**Search over pressure for a target minimum direct gap of LiInO2 (I4_1/amd)**

The task is to find the pressure at which LiInO2 (I4_1/amd) has a minimum direct gap of 4.27 eV, within 0.04 eV. The calculations use HSE06@PBE in GPAW 26.7.0. The structures were not relaxed with the method used here. They were relaxed with PBEsol first. Results can be obtained at 0, 5, 10 and 20 GPa only.

The search starts at 10 GPa. The result is 4.49 eV. The value is above the target. With one point the direction is unknown. A second run at 0 GPa gives 4.03 eV. By a straight line through the last two results, the target lies at about 5.2 GPa. The nearest setting available is 5 GPa. There the result is 4.29 eV. The result is close enough to the target. No further runs are needed.